One candidate at a time, the Debye temperature of 10 crystals that contain aluminium is calculated with HSE06 in the unnamed plane-wave code until one comes to 466.98 K within 8.00 K.

For each candidate, the volume per atom from earlier calculations is as follows.

```
candidate	structure	volume per atom (Å³)
NbAl5Ir2	I4/mmm	14.840
Al4CoNi2Cu	Pmmm	11.928
AlCo2Ge2	P-3m1	13.010
V2Al	I4/mmm	13.888
NbAl5Co4	P4/mmm	12.144
Ta2Al3Pt	P6_3/mmc	15.367
TiAl10W	P312	15.608
AlIrO4	I4_1md	9.628
NaZn2AlTe4	I-42m	31.509
Al10WMo	P321	15.162
```

Earlier results suggest that, within crystals that contain aluminium, the Debye temperature is mostly lower where the volume per atom is larger. This informs the next choice.

Candidate one is Al10WMo: 619.63 K. That is too high. The next candidate has a larger volume per atom: TiAl10W (15.608 Å³), which gives 545.68 K. Too high, so the search moves to a larger volume per atom and takes NaZn2AlTe4, with 31.509 Å³. The result is 184.80 K. Search closed without a match. On the results so far and the rule guiding the search, the wanted crystal should have a volume per atom between 15.608 Å³ and 31.509 Å³, but none of the untried candidates falls within that range. The nearest result was that of TiAl10W, at 545.68 K.